The question is at which biaxial strain in the (0001) plane the density of BiSe (P-3m1) reaches 8.285 g/cm³, within 0.007 g/cm³. Calculations with PBE+D3(BJ) in VASP 6.6.1 provide the answer. Only the settings -1, -0.5, 0, +0.5 and +1 % can be examined, as the runs are restricted to these values.

A first run at +0.5 % produces 8.178 g/cm³. Because stretching a crystal usually lowers its density, a result that is too low points to the side of the range where 0 % lies, and the run at that setting gave 8.212 g/cm³. A linear estimate based on the two most recent runs places the target near -1.07 %, so the next calculation is made at -1 %, the closest available setting. It yields 8.283 g/cm³. This lies within the tolerance, and the search ended there.